Which of 12 crystals that contain nickel has a Debye temperature of 361 K, within 8 K? I calculate the Debye temperature with PET-OMat-S in UPET, one candidate at a time.

The mean nearest-neighbour distance of each candidate is known from earlier calculations and is listed below.

```
candidate      structure  mean nearest-neighbour distance (Å)
LaIn2Ni             Cmmm                                 2.78
CoNiW2              Pmmm                                 2.65
In3Ni2Pd            Cmmm                                 2.69
Co2Ni6Si3Ge         P3m1                                 2.33
Co7Ni               Pmm2                                 2.47
NiMo2             I4/mmm                                 2.66
FeNi3Pt4           P-4m2                                 2.64
NiCu2Ag            P-3m1                                 2.54
CoNi2PdSi2Ge2         Pm                                 2.35
MnNi7               Cmmm                                 2.48
Fe2CoNi             R-3m                                 2.51
Co3NiCu8Ag4         P3m1                                 2.56
```

For crystals that contain nickel, earlier results link a larger mean nearest-neighbour distance to a lower value of Debye temperature in most cases. I pick candidates with this in mind.

For LaIn2Ni, the first candidate, the Debye temperature comes out as 219 K. Since this falls short, the next candidate should have a smaller mean nearest-neighbour distance. I choose NiCu2Ag, at 2.54 Å, and get 317 K. A straight line through the last two results puts the target at a mean nearest-neighbour distance of about 2.43 Å. Of the candidates left, Co7Ni comes nearest, with 2.47 Å, and it gives 484 K. Linear estimate from the last two runs: a mean nearest-neighbour distance of about 2.52 Å. Of those left, Fe2CoNi (2.51 Å) is nearest and gives 356 K. This is the crystal I was looking for, so the search ends here.